This page records a search among 10 crystals that contain magnesium for a Young's modulus of 70.8 GPa, within 3.0 GPa. Each candidate is calculated in turn with r2SCAN in the unnamed plane-wave code.

Values of volume per atom, known for each candidate from previous calculations, are summarised in the following table.

| candidate | structure | volume per atom (Å³) |
|---|---|---|
| MgTaVO6 | Amm2 | 15.6 |
| MgCdHgSe3 | P3m1 | 28.2 |
| Mg5ZnSe6 | P4/mmm | 20.2 |
| MgSe | rock salt | 20.5 |
| Li2MgHg | P4/mmm | 18.6 |
| Mg2Sn | antifluorite | 25.8 |
| MgGa2Te2Se2 | C2 | 29.1 |
| Mg6Se5S | R3 | 25.7 |
| Mg3Te2Se | P3m1 | 31.2 |
| MgGaInO4 | R3m | 11.6 |

The candidates were chosen with the help of a trend seen in earlier results for crystals that contain magnesium: where the volume per atom is larger, the Young's modulus is mostly lower.

For MgCdHgSe3, the first candidate, a Young's modulus of 41.7 GPa is calculated. With the result below the target, Mg6Se5S is calculated next, as its volume per atom of 25.7 Å³ is smaller. This yields 48.0 GPa. The linear estimate from the last two results is a volume per atom of about 16.7 Å³. The remaining candidate nearest to that is MgTaVO6, at 15.6 Å³, and it gave 58.0 GPa. Too low a value is found, so the search moves to a smaller volume per atom. For MgGaInO4, with 11.6 Å³, 177.4 GPa is obtained. Search outcome: no match. According to the guiding rule and the values computed so far, the wanted crystal should have a volume per atom in the range 11.6 Å³ to 15.6 Å³. No candidate left untested falls within this range. The closest value, 58.0 GPa, was given by MgTaVO6.